Calculations with PBEsol in the unnamed code are used to find out at which share of Ge replaced by Si the lattice parameter c of GeSnO4 (Cmmm) equals 3.06 Å, to within 0.01 Å. Calculations are possible at 0, 25, 50, 75 and 100 %. Settings in between these values are not covered.

At 50 %, the first calculation gives 3.01 Å. That is lower than needed. To find out which way to go, a second run is made at 0 %, with the result 3.06 Å. With this result inside the tolerance, the workflow stops, having used two runs in total.